## How the biaxial strain in the (001) plane controls the volume per atom of PtIrSi2 (Pmn2_1)

For PtIrSi2 (Pmn2_1), where does the volume per atom hit 14.20 Å³, to within 0.03 Å³, as we vary the biaxial strain in the (001) plane? We find out with PBEsol in GPAW. We're limited here, because the only settings available for a run are -2, -1, 0, +1 and +2 %.

Our opening run at 0 % yields 14.50 Å³.

The value so far is too high, and since stretching a crystal usually gives it more volume, the next setting to try is −2 %, which gives 14.18 Å³. That is within the tolerance of the target, so the search stops here.